Target: a minimum direct gap of 0.9 eV, within 0.1 eV, among 9 crystals of four elements. Candidates are computed one by one using PBE in GPAW. The table lists the mean nearest-neighbour distance of each candidate, taken from earlier calculations.

```
candidate           mean nearest-neighbour distance (Å)
Li3LaAsP (P3m1)                                   2.671
GeSnTeSe (P4mm)                                   2.801
HfSi4GeN8 (R3m)                                   1.879
CsSnBr2Cl (P4/mmm)                                3.116
TiSiPb2O6 (P4/mmm)                                2.040
Sr2Si2GeO8 (P4bm)                                 1.795
Ba2NaLiAs2 (P-62m)                                3.116
Cs2AlAgBr6 (Fm-3m)                                2.856
Si2GeSnO8 (C2)                                    1.683
```

Earlier results show that, for crystals of four elements, the minimum direct gap is mostly smaller when the mean nearest-neighbour distance is larger. This guides which candidate comes next.

For HfSi4GeN8, the first candidate, the result is 1.4 eV.

Too high. Next is TiSiPb2O6, with the larger mean nearest-neighbour distance of 2.040 Å, giving 1.5 eV.

With TiSiPb2O6, the value went the wrong way, which shows that the mean nearest-neighbour distance is not the only factor. We go on. Since the value is too high, we pick Li3LaAsP with its larger mean nearest-neighbour distance (2.671 Å) and obtain 0.9 eV.

That matches 0.9 eV within tolerance, and this crystal is the one looked for, found after three runs.